Finding the biaxial strain in the (001) plane that gives ZnCu2GeSe4 (I-42m) the wanted volume per atom

At which biaxial strain in the (001) plane does the volume per atom of ZnCu2GeSe4 (I-42m) come to 22.781 Å³, within 0.030 Å³? We answer this with calculations using MACE-MPA-0 in MACE 0.3.16. The settings available for the runs were -2, -1, 0, +1 and +2 %, and no others.

We start at 0 %, which gives 22.596 Å³.

The value so far is too low. Since stretching a crystal usually gives it more volume, the next setting should lie on the side that corrects this, so we try +1 %, which gives 22.762 Å³.

With this result inside the tolerance, we can stop the search.